At which biaxial strain in the (11-20) plane does the mean nearest-neighbour distance of Co2RuSi6 (P-3m1) reach 2.3162 Å, within 0.0010 Å? This is answered here by calculations with MACE-MPA-0 in MACE. For reference, the available settings are -1, 0, +1 and +2 %, and no others.

The first run, at 0 %, gives 2.3265 Å.
The value so far is too high. Since stretching a crystal usually moves its atoms apart, the next run moves to −1 %, which gives 2.3162 Å.
That is close enough to the target of 2.3162 Å, and the search stops here.